# A target volume per atom among crystals of space group P3m1

Using PBEsol in VASP, I calculate the volume per atom of one candidate at a time until one of 10 crystals of space group P3m1 reaches 11.734 Å³, within 0.800 Å³. For every candidate I already know the mean atomic mass, as the following table shows.

```
candidate      mean atomic mass (u)
AlGaIn4Sb2As4                    92
CdSnTeSe                        109
Cd4Te3Se                        114
TaSi2Ge3                         76
HfTi4VN6                         42
MgZn2TeS2                        58
ScAlBiN3                         54
Mg3Cd3TeS5                       58
ZnBeSe2                          58
ScBP2                            29
```

Earlier results on crystals of space group P3m1 link a higher mean atomic mass to a larger volume per atom in most cases, and I rely on that when picking candidates.

My first calculation is for Cd4Te3Se, and it gives 32.684 Å³. The result lies above the target. Next I take HfTi4VN6, with a lower mean atomic mass of 42 u, and obtain 9.510 Å³. A straight line through the last two results puts the target at a mean atomic mass of about 49 u. Of the crystals left, ScAlBiN3 comes nearest, with 54 u, and it gives 11.887 Å³. This candidate is the one I wanted, found after three runs.